Which of the 9 crystals that contain magnesium has a volume per atom of 17.8 Å³, give or take 0.8 Å³? I checked one candidate at a time with LDA calculations in VASP. For guidance I had the mean atomic mass of all candidates already, as in this table.

```
candidate            mean atomic mass (u)
MgPbTeSe (P3m1)                     109.5
MgZn3HgS5 (R3m)                      58.1
MgZrN2 (P3m1)                        35.9
MgZnCd2Te4 (Amm2)                   103.1
MgTi (CsCl type)                     36.1
CaMg2 (I4/mmm)                       29.6
EuMg2Cu9 (P6_3/mmc)                  64.4
MgHgTe2 (R3m)                       120.0
MgV4CdO8 (F-43m)                     33.5
```

To choose, I relied on what earlier results show for crystals that contain magnesium: where the mean atomic mass is higher, the volume per atom is mostly larger too.

I started with MgZnCd2Te4, which gave 31.4 Å³. The value was above the target. Going to a lower mean atomic mass meant MgTi, at 36.1 u, which gave 17.7 Å³. That matches the target of 17.8 Å³, so the search among the crystals ended here after two runs.